For PbF2 (Pnma) we set out to find the thickness of a film with (001) faces at which its ionisation energy reaches 6.711 eV, within 0.020 eV, by calculation with r2SCAN in VASP. The set of settings we were able to run comprises 3.8, 7.6, 11.5 and 15.3 Å and nothing else.

Our starting point was 15.3 Å, where the calculation gave 6.550 eV. Since the first result was too low and had come from a setting at the edge of the range, every remaining candidate lay on a single side of it. The search moved to 11.5 Å, and this run gave 6.596 eV. Since the previous step moved the right way without reaching the target, the next run was placed further on, at 3.8 Å, giving 6.928 eV. The runs at 3.8 Å and 11.5 Å enclose the target, and a run at 7.6 Å, between the two, gave 6.699 eV. Since this is within the tolerance, the search was complete.

To close this part of the report, the table below sets out each run in the order in which it was made.

| thickness (Å) | ionisation energy (eV) |
|---|---|
| 15.3 | 6.550 |
| 11.5 | 6.596 |
| 3.8 | 6.928 |
| 7.6 | 6.699 |